The aim is to find the share of Te replaced by Se that brings the volume per atom of CdSnPbTe3 (Cm) to 30.4 Å³, within a tolerance of 0.2 Å³. The calculations are carried out with PBEsol in VASP. The accessible settings are limited to 0, 33.3, 66.7, 83.3 and 100 %, and the answer is therefore confined to these values.

The first run, at 33.3 %, gave 29.0 Å³. As the value is too low and the direction is not yet known, a second point was calculated at 66.7 %. The result was 27.3 Å³. A straight line through the last two runs reaches the target at about 6 %. The nearest available setting, 0 %, gave 30.5 Å³. The result agrees with the target of 30.4 Å³ within the tolerance, so no further runs are needed. The search took three runs.